Goal: a mean nearest-neighbour distance of 2.5534 Å (within 0.0007 Å) for ZnCu6Bi (Pmm2), to be reached by adjusting the biaxial strain in the (010) plane. All runs used r2SCAN in VASP. Runs were possible only at -2, -1, 0, +1 and +2 %.

The series began at 0 %, with a result of 2.5430 Å.

Since the value was too low and one run gave no direction, the next run was placed at +1 %. Result: 2.5429 Å.

Since the last step had gone the wrong way, a run on the other side, at -1 %, was made next. It gave 2.5483 Å.

From a straight line through the last two points, the target lay at about -2.9 %. At -2 %, the nearest available setting, the result was 2.5533 Å.

The result lay within the tolerance, so the search stopped there.